We want the strain along [010] under uniaxial stress that brings the maximum atomic spin moment of MnNi (Amm2) to 2.017 μB, to within 0.010 μB. Calculations with PBEsol in GPAW 26.7.0 are used to find it. Calculations are available only at the following settings: 0, +1, +2 and +3 %.

We start at 0 % and obtain 1.938 μB.
The first run used the setting at one end of the available range, and its result was too low. That leaves only the settings on one side, so the workflow moves on to +1 %, which gives 1.994 μB.
Still short of the target after a step in the right direction, we go on to +2 %. The result is 2.052 μB.
The target of 2.017 μB lies between the results for +1 % and +2 %, which are neighbouring settings, but neither result is within the tolerance. The closer of the two is +1 %, with 1.994 μB. A straight line between the two results reaches the target at about +1.4 %.